Al2CuRh (P4/mmm): the biaxial strain in the (001) plane that gives a wanted volume per atom

Using VASP and PBE, we sought the biaxial strain in the (001) plane at which the volume per atom of Al2CuRh (P4/mmm) comes to 13.38 Å³, with a tolerance of 0.02 Å³. The possible settings are -2, -1, 0, +1 and +2 %, and no others.

The run at -2 % comes first and gives 13.31 Å³. -1 % is run next, because the value is too low and stretching a crystal usually gives it more volume. It gives 13.39 Å³. That matches 13.38 Å³ within tolerance, so the search stops here, after two runs.